Our goal is a volume per atom of 14.163 Å³ for HgH4C3NCl2 (P-1), within 0.020 Å³, and the setting we can change is the biaxial strain in the (001) plane. We find it by running rVV10 calculations in the unnamed plane-wave code. The settings available to us are limited to 0, +1, +2 and +3 %, so the search has to stay within these values.

Our first calculation is at 0 %, and the result is 13.821 Å³. Let us use what we know from physics. The current value is too low, and stretching a crystal usually gives it more volume. That points us toward +1 %, and the calculation gives 13.989 Å³.

The last two runs define a straight line, and that line reaches the target near +2.0 %. The closest setting on offer is +2 %. It gives 14.150 Å³. The result at +2 % is 14.150 Å³, and this is close enough to 14.163 Å³. In total we needed three runs.